At which biaxial strain in the (11-20) plane does the strain normal to the plane of MoP (WC type) come to -1.377 %, within 0.200 %? This is found out here by a series of calculations with r2SCAN+D3(BJ), carried out in the unnamed code. It should be kept in mind that runs are possible at -2, -1, +1 and +2 % and at no other settings.

The search is started at -2 %, where 1.698 % is obtained. So far the result is too high. It is known that a crystal that is stretched in a plane usually gets thinner across it. Accordingly, -1 % is tried next, and 0.803 % is obtained.

A linear estimate from the last two runs puts the target at about +1.4 %. Since the nearest setting that can be used is +1 %, the next run is made there. It gives -0.726 %. From the last two runs, a straight line gives about +1.9 % for the target. The closest available setting, +2 %, is chosen, and -1.390 % is found. The result is close enough to the target, -1.377 %, and no further runs are needed. In total, four runs were made.

In the following table, the runs are shown in the sequence in which they were made.

| strain (%) | normal strain (%) |
|---|---|
| -2 | 1.698 |
| -1 | 0.803 |
| 1 | -0.726 |
| 2 | -1.390 |